Using MACE with MACE-MPA-0, we vary the biaxial strain in its plane for WTe2 (single layer) until its mean nearest-neighbour distance comes to 2.7609 Å, within 0.0010 Å. Runs are possible only at 0, +1, +2 and +3 %, so the answer is limited to these settings.

We start at 0 % and obtain 2.7388 Å. The current result is too low, and stretching a crystal usually moves its atoms apart. The search accordingly continues with +1 % and obtains 2.7453 Å. A linear estimate from the last two runs puts the target near +3.4 %. We run at +3 %, the closest available setting, and obtain 2.7604 Å. The result is close enough to 2.7609 Å, and no further runs are needed.